**The band gap of PbSe (single layer) as a function of share of Se replaced by S**

Calculations with optB88-vdW in CP2K 2026.2 are used to answer one question: at which share of Se replaced by S does PbSe (single layer) reach a band gap of 1.80 eV, within 0.02 eV? Runs can only be made at 0, 37.5, 50, 87.5 and 100 %.

The search begins at 37.5 %, and this run gives 1.51 eV. We are below the target so far. To learn which way to go, we calculate at 0 % as well, which gives 1.39 eV. The direction was wrong. A run on the opposite side, at 50 %, gives 1.55 eV. We moved in the right direction, but not far enough. So we continue to 100 %, which gives 1.81 eV. That is close enough to 1.80 eV, and we can stop here. The runs can also be interpolated. This gives about 98.1 % as the setting for exactly 1.80 eV.